## Which of the films with (10-10) faces comes closest to a target surface energy

To find a crystal among 11 films with (10-10) faces with a surface energy of 2.6 J/m² (within 0.1 J/m²), I calculated candidates one at a time using PET-OMAD-S in UPET 0.3.1.

The table below lists the mean nearest-neighbour distance of each candidate, as known from earlier calculations.

\begin{tabular}{lrrr}
\hline
candidate & crystal structure & film & mean nearest-neighbour distance (Å) \\
\hline
GaP(10-10) & wurtzite & 13.4 Å & 2.3217 \\
TaNb2C3(10-10) & P-3m1 & 8.2 Å & 2.0924 \\
Sn3Te2Se(10-10) & P-3m1 & 11.4 Å & 2.9300 \\
Zn(10-10) & hcp & 6.9 Å & 2.6174 \\
InP(10-10) & wurtzite & 7.3 Å & 2.4931 \\
ScRuGe(10-10) & P-62m & 5.9 Å & 2.5447 \\
CaCdPb(10-10) & P-62m & 20.0 Å & 3.0622 \\
Mo2C(10-10) & P-31m & 4.5 Å & 2.0381 \\
Na3Bi(10-10) & P6\_3/mmc & 4.7 Å & 2.9347 \\
Al2CdPt(10-10) & P-3m1 & 3.6 Å & 2.5238 \\
HfNbAlC(10-10) & P-3m1 & 13.9 Å & 2.3318 \\
\hline
\end{tabular}

Going by earlier results for films with (10-10) faces, those with a larger mean nearest-neighbour distance mostly have a lower surface energy. This guides which one to try. I began with InP(10-10) and got a surface energy of 0.6 J/m². Since the result is below the target, I picked Mo2C(10-10), with a smaller mean nearest-neighbour distance of 2.0381 Å, and got 3.3 J/m². Drawing a straight line through the last two points, the target sits near a mean nearest-neighbour distance of 2.1561 Å. The closest remaining candidate is TaNb2C3(10-10) at 2.0924 Å, which gives 3.5 J/m². Against expectation, TaNb2C3(10-10) lands further from the target, which shows that mean nearest-neighbour distance isn't the only factor. With the last result too high, HfNbAlC(10-10) follows (mean nearest-neighbour distance 2.3318 Å, which is larger), and it gives 2.6 J/m². This crystal matches 2.6 J/m² within tolerance, which ends the search.